I looked for one of 11 crystals that contain arsenic with a volume per atom of 28.755 Å³ within 0.600 Å³, calculating the candidates one by one with PBE in CP2K. The mean atomic mass of each candidate, which was already available, is shown in the table that follows.

| candidate | mean atomic mass (u) |
|---|---|
| Al2AsN (Pmn2_1) | 35.7 |
| Ga2In2Sb2AsP (Pm) | 89.8 |
| GaIn3As4 (P-43m) | 89.2 |
| BaPtAs (P2_13) | 135.8 |
| Al3Ga2As2P3 (Cm) | 46.3 |
| NiSiAs (half-Heusler) | 53.9 |
| B6As2PN3 (P31m) | 24.0 |
| LaIr2As2 (P4/nmm) | 134.6 |
| Ga2InSb2As (Imm2) | 95.5 |
| Al5In3As2P6 (C2) | 50.9 |
| CaAl2GaAs (P3m1) | 47.7 |

Earlier results for crystals that contain arsenic show that those with a higher mean atomic mass mostly have a larger volume per atom, and I used that to guide the choice.

I started with Al5In3As2P6, which came out at 23.541 Å³. Since the result is below the target, I picked Ga2In2Sb2AsP, whose mean atomic mass is higher, at 89.8 u. It came out at 29.362 Å³. A straight line through the last two results puts the target at a mean atomic mass of about 85.7 u. Of those left, GaIn3As4 comes nearest with 89.2 u, and it gave 28.344 Å³. This crystal fits the target, so no further candidates needed checking.